# Searching sheets that contain tellurium for a target electron affinity

Which of 11 sheets that contain tellurium reaches an electron affinity of 4.298 eV within 0.030 eV? I address this with PBE+D3 calculations in GPAW 26.7.0, one candidate after another. The geometries come from an earlier relaxation with PBE+D3(BJ), not from the method used for the properties.

I start from the band gap values of the candidates, known from earlier calculations and collected in the following table.

<table>
<tr><th>candidate</th><th>form</th><th>band gap (eV)</th></tr>
<tr><td>Sb2Te3</td><td>parallel, Te over Sb</td><td>0.514</td></tr>
<tr><td>As2Te3</td><td>3 layers</td><td>0.477</td></tr>
<tr><td>Bi2Sb2Te5Se</td><td>single layer</td><td>0.812</td></tr>
<tr><td>BiSbTe3</td><td>3 layers</td><td>0.391</td></tr>
<tr><td>CuTe2Cl</td><td>single layer</td><td>0.689</td></tr>
<tr><td>BiSbTeSe2</td><td>2 layers</td><td>0.551</td></tr>
<tr><td>Sb4Te3Se3</td><td>single layer</td><td>0.375</td></tr>
<tr><td>In2Te5</td><td>2 layers</td><td>0.886</td></tr>
<tr><td>Li2TeO3</td><td>2 layers</td><td>3.328</td></tr>
<tr><td>InTe</td><td>2 layers</td><td>0.975</td></tr>
<tr><td>BiSb3Te5Se</td><td>single layer</td><td>0.673</td></tr>
</table>

I guide the selection by a trend seen in earlier results for sheets that contain tellurium: a larger band gap mostly comes with a smaller electron affinity. I start with Bi2Sb2Te5Se, whose electron affinity comes out as 4.142 eV. The result falls short of the target. I therefore choose BiSb3Te5Se, whose band gap is smaller at 0.673 eV, and obtain 4.286 eV. This crystal is the one sought, as its value is close enough to 4.298 eV to meet the tolerance.